Formation energy across crystals that contain bismuth: searching for a target value

The question is which of 14 crystals that contain bismuth has a formation energy of −1.812 eV/atom, within 0.100 eV/atom. The formation energy is calculated with PBEsol in GPAW, one candidate at a time. Previous calculations have already provided the mean nearest-neighbour distance of all candidates, as shown here:

```json
[
  {"candidate": "MnCdBi2", "structure": "P4/nmm", "mean nearest-neighbour distance (Å)": 2.9881},
  {"candidate": "Ga6Bi5Sb", "structure": "Pmm2", "mean nearest-neighbour distance (Å)": 2.7112},
  {"candidate": "CaHgBi", "structure": "half-Heusler", "mean nearest-neighbour distance (Å)": 3.0957},
  {"candidate": "BiSbO4", "structure": "P-4m2", "mean nearest-neighbour distance (Å)": 2.1674},
  {"candidate": "Mg3Bi2", "structure": "P-3m1", "mean nearest-neighbour distance (Å)": 2.9552},
  {"candidate": "LuV2BiO8", "structure": "I-4", "mean nearest-neighbour distance (Å)": 1.8322},
  {"candidate": "In2Bi", "structure": "P-6m2", "mean nearest-neighbour distance (Å)": 3.1781},
  {"candidate": "LiPdRhBi", "structure": "F-43m", "mean nearest-neighbour distance (Å)": 2.7564},
  {"candidate": "BiAs3Te4Se2", "structure": "Imm2", "mean nearest-neighbour distance (Å)": 2.8737},
  {"candidate": "InTl2BiF6", "structure": "Fm-3m", "mean nearest-neighbour distance (Å)": 2.4866},
  {"candidate": "Na2BiPO6", "structure": "R-3", "mean nearest-neighbour distance (Å)": 1.8769},
  {"candidate": "Li2NbBiSe6", "structure": "P4/m", "mean nearest-neighbour distance (Å)": 2.6549},
  {"candidate": "Ag4Bi3Sb", "structure": "P-6m2", "mean nearest-neighbour distance (Å)": 2.8482},
  {"candidate": "Sc2BiBrO4", "structure": "P4/mmm", "mean nearest-neighbour distance (Å)": 2.1721}
]
```

What helps in picking candidates is that, for crystals that contain bismuth, earlier results mostly pair a larger mean nearest-neighbour distance with a higher formation energy.

I started with Sc2BiBrO4, which gives −2.466 eV/atom. That is too low, so the next candidate should have a larger mean nearest-neighbour distance: InTl2BiF6, with 2.4866 Å. It gives −1.854 eV/atom. So this crystal is the one, found after two runs.